This run series determines the biaxial strain in the (100) plane at which the minimum direct gap of Zr2TiPb3O9 (Amm2) reaches 3.134 eV, within 0.010 eV. Each run is an r2SCAN calculation in the unnamed code. The available settings are limited to -4.5, -3, -1.5 and 0 %.

The first run is at 0 %. It gives 3.223 eV.

With -3 %, the second run gives 3.136 eV. It is chosen because the first run, made at the end of the range, gave a value that is too high. Only one side of the range was left to search.

The result is close enough to the target. The search finishes after two runs.